# Finding the biaxial strain in the (001) plane that gives TaNbCN (P4/mmm) the required volume per atom

To find the biaxial strain in the (001) plane that gives TaNbCN (P4/mmm) a volume per atom of 11.3 Å³ (within 0.1 Å³), we ran a series of r2SCAN calculations in GPAW. Only the settings -2.4, -1.2, 0, +1.2 and +2.4 % can be used here, so any value in between has to be judged from these runs.

At 0 %, the result is 10.9 Å³.

At this point the result is too low. It is known that stretching a crystal usually gives it more volume. Following that, the next run uses +2.4 %, and the value there is 11.3 Å³.

This is acceptably close to the target of 11.3 Å³, so the search is complete.